To find out which share of Hf replaced by In gives HfN (rock salt) a density of 13.8 g/cm³, within 0.3 g/cm³, we carry out a series of PET-OMat-S calculations in UPET. Calculations are available only at the following settings: 0, 33.3, 66.7 and 100 %.

Starting at 100 %, the result is 8.2 g/cm³. The opening run was placed at the edge of the range of settings. Its result fell short of the target, which leaves only the settings on one side to explore. Moving to 33.3 % gives 11.6 g/cm³. Since the last step helped but fell short, we take a further step to 0 %, which gives 13.7 g/cm³. The result lies within the tolerance of the target value, so no further runs are needed.

The table below lists every run described above, in the order in which it was carried out.

| share replaced (%) | density (g/cm³) |
|---|---|
| 100 | 8.2 |
| 33.3 | 11.6 |
| 0 | 13.7 |